# Search over pressure for a target lattice parameter a in TlReS4 (I4_1/amd)

The target is a lattice parameter a of 6.36 Å for TlReS4 (I4_1/amd), within 0.01 Å. To find the pressure that gives it, runs with revTPSS in VASP 6.6.1 were made. At present, runs can be set up at 0, 1, 2 and 3 GPa only.

At 0 GPa, the first run gives 6.62 Å. It is known that pressure usually shortens the lattice parameters. As the current value is too high, the next setting is 1 GPa, and it gives 6.51 Å. From a linear estimate through the last two runs, the target lies at about 2.4 GPa. The closest setting, 2 GPa, gives 6.42 Å. Drawing a straight line through the last two results puts the target near 2.7 GPa, so the next run is at 3 GPa. It gives 6.36 Å. The target of 6.36 Å is met within the tolerance, and no further runs are needed.

Listed in the following table are all runs, in the order they were made.

| pressure (GPa) | a (Å) |
|---|---|
| 0 | 6.62 |
| 1 | 6.51 |
| 2 | 6.42 |
| 3 | 6.36 |